## Finding the biaxial strain in the (001) plane that gives MgV2O4 (I4_1/amd) a chosen mean nearest-neighbour distance

The biaxial strain in the (001) plane is varied for MgV2O4 (I4_1/amd). The aim is a mean nearest-neighbour distance of 1.953 Å, with a tolerance of 0.001 Å. The unnamed code computes each run with PBEsol. Only the following settings can be computed: -0.5, 0, +0.5 and +1 %.

The first run is at 0 %. It gives 1.956 Å.

The value so far is too high. We know that stretching a crystal usually moves its atoms apart. The next setting is therefore -0.5 %. It gives 1.953 Å.

The result is close enough to 1.953 Å. No further run is needed.